## Progress report: searching crystals of space group I-4 for a given band gap

Among 12 crystals of space group I-4, I am looking for one with a band gap of 3.36 eV, within 0.20 eV. I calculate the band gap one candidate at a time with MS2 in VASP 6.6.1. Before these calculations, the structures had been relaxed with r2SCAN.

The following table lists the known mean atomic mass for each candidate.

```
candidate    mean atomic mass (u)
Hf2SiGeO8                    48.8
ZnAlGaSe4                    68.3
Ti2SiGeO8                    27.0
Cd2GeSnAs4                   89.5
NaLaHfSnO6                   55.5
Ni3P                         51.8
SiGeSn2O8                    38.8
Zr2SiGeO8                    34.3
ZnAlGaS4                     41.5
MgHgGePbAs4                 100.6
MgHgGe2As4                   83.7
ZnAg2GeTe4                  108.0
```

Earlier results for crystals of space group I-4 indicate that the band gap tends to be smaller when the mean atomic mass is higher, so I chose candidates with this in mind.

Starting with Cd2GeSnAs4, I get 0.00 eV for the band gap.

Since the result is too low, I moved to ZnAlGaS4, whose mean atomic mass is lower at 41.5 u. The result is 3.49 eV.

This crystal is the one that matches the target of 3.36 eV, so the search is complete.